The aim here is to find the biaxial strain in its plane at which Ge3SnSe4 (single layer) has a minimum direct gap of 1.22 eV, within 0.01 eV, using PBE calculations in GPAW. Runs are possible at -1.6, -0.8, 0, +0.8 and +1.6 % and at no other setting.

The first run, at +1.6 %, gives 1.25 eV.
The first run used a setting at the end of the available range, and its result was too high. Only settings on one side therefore remain, and the next to try is 0 %, which gives 1.14 eV.
A straight line through the last two runs reaches the target at about +1.16 %. The nearest available setting is +0.8 %, which gives 1.22 eV.
That is within the tolerance of the target value, and no further runs are needed.

The following table records each of the runs in turn, from first to last.

| strain (%) | minimum direct gap (eV) |
|---|---|
| 1.6 | 1.25 |
| 0 | 1.14 |
| 0.8 | 1.22 |